For WSi2 (I4/mmm), the thickness of a film with (001) faces is varied until the density of states near the Fermi level is 0.51 states/eV per atom within 0.03 states/eV per atom. Each run is a PBEsol calculation in SIESTA 5.4.2. Geometries come from an earlier relaxation with PBE. The settings open to us are limited to 3.9, 7.9, 11.8 and 15.7 Å.

At 7.9 Å the result is 0.63 states/eV per atom. Too high. With one point the direction is unknown, so the next run is at 3.9 Å, giving 1.08 states/eV per atom. The last step went the wrong way, so the next run is at 15.7 Å, on the other side. It gives 0.39 states/eV per atom. Target bracketed by 7.9 Å and 15.7 Å. Next run at 11.8 Å, between them: 0.52 states/eV per atom. The run at 11.8 Å gives 0.52 states/eV per atom, which meets the target. Total: four runs.